Among 15 films that contain cadmium, which one has an ionisation energy of 6.122 eV, within 0.050 eV? We calculate the ionisation energy one candidate at a time with PBEsol in VASP.

Here is the mean nearest-neighbour distance for each candidate, taken from earlier calculations:

```
candidate          crystal structure                     film  mean nearest-neighbour distance (Å)
Cd3TeSe2(110)                 Cmc2_1                    4.3 Å                               2.6012
CdAs2O6(11-20)                 P-31m                    9.8 Å                               1.8403
Mg2ZnCdO4(11-20)                R-3m                    6.1 Å                               2.0368
Zn2CdO3(010)                    Imm2                   20.0 Å                               1.9843
ZnCd2Hg2S5(100)                 Imm2                    8.1 Å                               2.4230
HgCdTe2(110)                  Pmc2_1                    4.0 Å                               2.7522
Cd2HgTe2Se(11-20)               P3m1                    6.7 Å                               2.6951
CdZnS2(11-20)                      –    8 Å, S at the surface                               2.3291
MgZn2CdO4(010)                  Amm2                    7.9 Å                               1.9125
CdPbS2(100)                   Pmn2_1                    7.7 Å                               2.5119
MnCdTe2(11-20)                  P3m1                    4.5 Å                               2.6723
Zn2CdHg3Te6(010)                  Cm                    6.7 Å                               2.6601
Mg2Cd3O5(001)                      –  12 Å, Mg at the surface                               2.1965
CaZnCdSb2(11-20)                P3m1                    9.1 Å                               2.8071
ZnCdO2(11-20)                      –   8 Å, Cd at the surface                               1.9829
```

What guides the choice is a trend in earlier results for films that contain cadmium: where the mean nearest-neighbour distance is larger, the ionisation energy is mostly lower.

Beginning with Cd2HgTe2Se(11-20), we get an ionisation energy of 5.231 eV. The value is too low. The next choice is therefore CdZnS2(11-20), which has a smaller mean nearest-neighbour distance of 2.3291 Å, and its result is 6.133 eV. So this is the crystal we were looking for.